# The band gap of crystals of space group I-4 and the closest match to a target

Of 12 crystals of space group I-4, one is sought whose band gap comes to 0.76 eV, within 0.10 eV. Each candidate is calculated in turn with HSE06 in VASP. The mean nearest-neighbour distance of each candidate is known from earlier calculations and is listed below.

\begin{tabular}{lr}
\hline
candidate & mean nearest-neighbour distance (Å) \\
\hline
Be2GeSnP4 & 2.2331 \\
ZnCu2GeSe4 & 2.4100 \\
SiSnPb2P4 & 2.4497 \\
Ga4SiGeSe2 & 2.4423 \\
CuAgHgSiSe4 & 2.4060 \\
TlCu2BSe4 & 2.2467 \\
HfSi5N8 & 1.7510 \\
Na2AlGaS4 & 2.3887 \\
MgIn2SnAs4 & 2.6132 \\
InCdAgSiSe4 & 2.6342 \\
AlCdCuHgSe4 & 2.4748 \\
BeCu2GeTe4 & 2.4988 \\
\hline
\end{tabular}

The search is guided by a trend seen in earlier results for crystals of space group I-4: where the mean nearest-neighbour distance is larger, the band gap is mostly smaller.

1. The first candidate is CuAgHgSiSe4, with a band gap of 0.94 eV.
2. To lower the result, a crystal with a larger mean nearest-neighbour distance is taken: Ga4SiGeSe2 (2.4423 Å). Its result is 1.47 eV.
3. The rule of thumb fails for Ga4SiGeSe2, whose result moved away from the target. The mean nearest-neighbour distance does not settle the matter alone. To lower the result, a crystal with a larger mean nearest-neighbour distance is taken: MgIn2SnAs4 (2.6132 Å). Its result is 0.77 eV.

The result lies within the tolerance, so this crystal is the one sought. The search took three runs.